## Data on Cd4TeSe2S (Pmm2): lattice parameter a versus share of Cd replaced by Zn

The aim here is to find the share of Cd replaced by Zn at which the lattice parameter a of Cd4TeSe2S (Pmm2) reaches 4.3272 Å within 0.0200 Å, using r2SCAN calculations in VASP. Runs are available at 0, 25, 50, 75 and 100 % and at no other settings, which means the setting in question can only be one of these.

At 75 %, the first value obtained is 4.1237 Å. The result falls short of the target, and a second point is needed to tell which way to move. At 25 %, the value is 4.2694 Å. A linear estimate from the last two results places the target near 5 %. The closest setting available is 0 %, where the value is 4.3720 Å. The search ended without a setting inside the tolerance. Between the neighbouring settings 0 % and 25 %, the results bracket 4.3272 Å, yet both miss it by too much. The closest is 0 % with 4.3720 Å, while linear interpolation places the target near 11 %.